The aim is to find, among 10 crystals of space group Fm-3m, one with a Debye temperature of 604 K, within 20 K. We calculate the Debye temperature for one candidate at a time with AM05 in SIESTA 5.4.2. The table below gives the known mean atomic mass of each candidate.

<table>
<tr><th>candidate</th><th>mean atomic mass (u)</th></tr>
<tr><td>Ba2TaAlO6</td><td>57.9</td></tr>
<tr><td>K2TaSbO6</td><td>47.7</td></tr>
<tr><td>Sr2TiSnO6</td><td>43.8</td></tr>
<tr><td>Ba2NbAlO6</td><td>49.1</td></tr>
<tr><td>RbKCd2F6</td><td>46.3</td></tr>
<tr><td>Cs2PtF6</td><td>63.9</td></tr>
<tr><td>LiAg7</td><td>95.3</td></tr>
<tr><td>CsRbCd2Br6</td><td>92.3</td></tr>
<tr><td>Ba6GeSnO2</td><td>104.7</td></tr>
<tr><td>Cs2CrF6</td><td>48.0</td></tr>
</table>

Earlier results for crystals of space group Fm-3m show that those with a higher mean atomic mass mostly have a lower Debye temperature. This helps decide which candidate to try next.

A first calculation for RbKCd2F6 gives a Debye temperature of 295 K.

Too low. We move to a lower mean atomic mass and try Sr2TiSnO6 (43.8 u), which gives 603 K.

This crystal is the one we were after, and the search ends.